Finding the strain along [1-100] under uniaxial stress that gives LiNbO3 (R-3c) a chosen minimum direct gap

The aim here is to find the strain along [1-100] under uniaxial stress that gives LiNbO3 (R-3c) a minimum direct gap of 4.504 eV, within 0.005 eV. All runs use HSE06@PBE, in GPAW. The structures used here come from an earlier relaxation with PBEsol. Runs are available only at 0, +1, +2 and +3 %.

Starting at +2 %, the value is 4.547 eV.

This lies above the target. To find the direction, a second run is made at +3 %. The result is 4.506 eV.

This is within the tolerance. The search ends here.